## Finding the pressure that gives NaAuBr2 (R-3m) the wanted volume per atom

This entry tracks the search for the pressure that brings the volume per atom of NaAuBr2 (R-3m) to 23.8 Å³, within 0.1 Å³, using r2SCAN calculations in VASP. The available runs cover 0, 0.5, 1 and 2 GPa, and nothing in between or beyond.

The search begins at 1 GPa, with a result of 24.4 Å³. The value so far is too high. Since pressure lowers the volume per atom, the next setting to try is 2 GPa, which gives 23.8 Å³. That is within the tolerance, so the search stops here.